The volume per atom of Os (hcp) depends on the share of Os replaced by Co, and the task is to find the setting at which it equals 12.147 Å³ within 0.400 Å³. All calculations use PBEsol in GPAW 26.7.0. Only the settings 0, 16.7, 66.7, 83.3 and 100 % are available for the runs.

The initial run is made at 0 % and gives 13.839 Å³. With the first run at an extreme setting and its value too high, all remaining choices lay on one side. Of these, 16.7 % was taken next. Its result was 13.293 Å³. By a linear estimate from the two most recent runs, the target lies at about 52 %. The calculation at the nearest available setting, 66.7 %, gives 11.301 Å³. The target of 12.147 Å³ lies between the results for 16.7 % and 66.7 %, which are neighbouring settings, yet neither result falls within the tolerance. The closest is 66.7 %, with 11.301 Å³. A straight line between the two results reaches the target at about 45 %.

All runs described in this section appear in the following table, listed in the sequence in which they were made.

| share replaced (%) | volume per atom (Å³) |
|---|---|
| 0 | 13.839 |
| 16.7 | 13.293 |
| 66.7 | 11.301 |